Searching among crystals of space group P2/m for a crystal with a target effective hole mass

The effective hole mass is to be calculated with PBE+D3(BJ) in VASP 6.6.1, one crystal at a time, until one of 13 crystals of space group P2/m is found with a value of 1.122 mₑ, within 0.030 mₑ. The minimum direct gap of each candidate is known from earlier calculations and is listed in the table below.

| candidate | minimum direct gap (eV) |
|---|---|
| ZrHfSe2S2 | 0.58 |
| ZrPtS4 | 0.83 |
| ZrHfS4 | 0.90 |
| Hf3PtS8 | 1.09 |
| HfPtS4 | 0.92 |
| ZrSn3S8 | 0.93 |
| MgPb3I8 | 2.55 |
| LiBiH4O4 | 2.66 |
| AgAsH4O4 | 1.37 |
| ZrTiN2Cl2 | 1.63 |
| Al2PBrCl2 | 1.93 |
| Ga4TeSe3 | 0.55 |
| SnPb3I8 | 2.00 |

For crystals of space group P2/m, earlier results suggest that the minimum direct gap and the effective hole mass mostly rise together. Candidates with a larger minimum direct gap are therefore expected to have a larger effective hole mass.

1. Candidate 1 is ZrSn3S8, giving 0.472 mₑ.
2. The result lies below the target, which points to a larger minimum direct gap. The next candidate is SnPb3I8, with 2.00 eV, and it gives 1.041 mₑ.
3. The value is too low, so the search turns to a larger minimum direct gap: MgPb3I8, at 2.55 eV, gives 1.015 mₑ.
4. MgPb3I8 takes the value further from the target, not closer, which shows that the minimum direct gap is only part of the picture. The search carries on. Because the last result falls short of the target, LiBiH4O4 is taken next for its larger minimum direct gap of 2.66 eV. Its result is 1.129 mₑ.

This crystal is the one that was looked for, so the search ends here.